Among 11 crystals that contain cobalt, we seek one whose density of states near the Fermi level equals 0.526 states/eV per atom within 0.020 states/eV per atom, evaluating the candidates one after another with WC in SIESTA. All structures had previously been relaxed with PBE, a different method from the one used for the properties.

The mean atomic mass is already known for every candidate and is listed in the table below.

```
candidate	structure	mean atomic mass (u)
Ti3CoPd2Ge3	Amm2	70.36
ZrTaCoSi2	I-4m2	77.46
AlCoNi	P3m1	48.20
Al2CoNi2	I4/mmm	46.06
VCo2Pb	Heusler	94.00
AlCo	CsCl type	42.96
ZrHfCo4Si4	C2/m	61.78
Co3Cu5Ru2	P-6m2	69.67
Mn2AlInCo4	R-3m	60.93
CoRuSiGe	Pm	65.18
Al5Co2	C2/m	36.11
```

Since earlier results for crystals that contain cobalt show a higher mean atomic mass mostly accompanying a higher density of states near the Fermi level, the search among them relied on this tendency.

Starting with Ti3CoPd2Ge3, the calculated density of states near the Fermi level is 0.771 states/eV per atom. With the result too high, the search moves to AlCoNi, whose mean atomic mass of 48.20 u is lower, and obtains 1.048 states/eV per atom. Against the rule of thumb, the step to AlCoNi moved the result away from the target. The mean atomic mass is therefore not all that matters, and we carry on. To bring the result down, we choose a crystal with a lower mean atomic mass, Al5Co2 at 36.11 u, which gives 0.388 states/eV per atom. Following a linear estimate of about 38.64 u for the mean atomic mass, we choose AlCo, the closest remaining candidate at 42.96 u, and obtain 0.446 states/eV per atom. From the last two results, a linear estimate suggests a mean atomic mass of about 52.41 u. Among the remaining crystals, Al2CoNi2 (46.06 u) lies nearest and gives 0.527 states/eV per atom. This is the crystal that was sought, and the search ends here.